Target for K2NaAlAs2 (Ibam): a Debye temperature of 247.9 K, within 4.0 K. I change the share of As replaced by P and calculate each setting with PET-OMat-S in UPET. My runs have to be done at one of 0, 25, 50, 75 and 100 %.

The first run, at 100 %, gives 319.6 K. My starting point was already at the end of the range, and the result there was too high. That leaves only one direction to go, so the next run was 75 %, which gave 294.0 K.

By a straight line through the last two results, the target lies at about 30 %. I ran the nearest setting, 25 %, and got 261.4 K. Drawing a straight line through the last two points puts the target near 4 %. At 0 %, the nearest available, the result is 247.8 K. Good enough: the result is within tolerance, and I made four runs in total.